The objective is a density of 3.31 g/cm³ for MgAl2Se2S2 (R-3m), to within 0.01 g/cm³, by adjusting the biaxial strain in the (0001) plane. Each run is a PBE+D3(BJ) calculation in VASP 6.6.1. Calculations are available only at the following settings: -2.4, -1.6, -0.8 and 0 %.

A first calculation at 0 % yields 3.23 g/cm³.

The value so far is too low. Since stretching a crystal usually lowers its density, the next run uses -1.6 %, which gives 3.31 g/cm³. This satisfies the tolerance, and the search is concluded.